# Which of the crystals that contain indium meets a target maximum zone-centre phonon frequency without LO shift

This search uses MACE-MPA-0 in MACE to calculate the maximum zone-centre phonon frequency without LO shift of 10 crystals that contain indium, one at a time, until one comes to 122.9 cm⁻¹ within 20.0 cm⁻¹. The table below shows each candidate's bulk modulus, as found in earlier calculations.

```
candidate	structure	bulk modulus (GPa)
SrInGe	Pnma	36.1
GaIn2As2N	P3m1	65.2
InNi2Sn	Heusler	109.4
GaIn3P4	P-43m	70.4
Ti2In	P6_3/mmc	116.5
In2Cd2O5	P6_3/mmc	116.5
In2Ni2Au	P3m1	101.9
MgHfIn2O6	P-3m1	149.5
Al2GaIn3N6	Cm	134.7
GaIn2As2P	I-4m2	60.0
```

Previous results for crystals that contain indium point to a simple pattern. Where the bulk modulus is higher, the maximum zone-centre phonon frequency without LO shift is mostly higher as well, and the search follows that.

The search opens with Al2GaIn3N6, and the result is 698.0 cm⁻¹.

That is too high, so a crystal with a lower bulk modulus is next: SrInGe, whose bulk modulus is 36.1 GPa. It gives 136.2 cm⁻¹.

This crystal fits the target, and the search ends here.